# Screening of crystals that contain molybdenum for a target phonon-limited resistivity at 300 K

Among 13 crystals that contain molybdenum, a crystal with a phonon-limited resistivity at 300 K of 9.48 μΩ cm, within 2.00 μΩ cm, is sought. Candidates are calculated one after the other with PBEsol in the unnamed plane-wave code.

For each candidate, the Drude plasma energy has been determined in earlier calculations. These values are collected in the table below.

| candidate | Drude plasma energy (eV) |
|---|---|
| TiMo (P2_1/m) | 5.316 |
| AlMo3 (Immm) | 4.838 |
| TaWMo4 (Cmmm) | 7.085 |
| TaMoC2 (P-3m1) | 4.958 |
| TiMoN (I-4m2) | 3.072 |
| AlMo (Cmmm) | 7.024 |
| Pt5Mo (P-62m) | 3.960 |
| ZrMoSi (Fmmm) | 3.603 |
| TiNbMo2 (Cmmm) | 6.721 |
| Co2RuMo (P4/mmm) | 5.104 |
| TiMoN (I4_1md) | 3.156 |
| Ti2CuMo (P4/mmm) | 4.725 |
| TaNbMoP3 (P-6) | 3.885 |

The selection is guided by a trend seen in earlier results for crystals that contain molybdenum: where the Drude plasma energy is higher, the phonon-limited resistivity at 300 K is mostly lower.

A first calculation was made for Pt5Mo, giving 43.86 μΩ cm. Since the result was too high, TiMo was chosen next for its higher Drude plasma energy of 5.316 eV. A value of 25.17 μΩ cm was obtained. A linear estimate from the last two results places the target near a Drude plasma energy of 6.454 eV. The closest remaining candidate is TiNbMo2, at 6.721 eV, for which 15.60 μΩ cm was obtained. That is too high, so the next candidate should have a higher Drude plasma energy: TaWMo4, with a Drude plasma energy of 7.085 eV. It gives 5.65 μΩ cm. According to a straight line through the last two results, a Drude plasma energy of about 6.945 eV is needed. The nearest remaining candidate, AlMo (7.024 eV), gave 8.30 μΩ cm. Since this crystal meets the target, it is taken as the result of the search, which required five runs.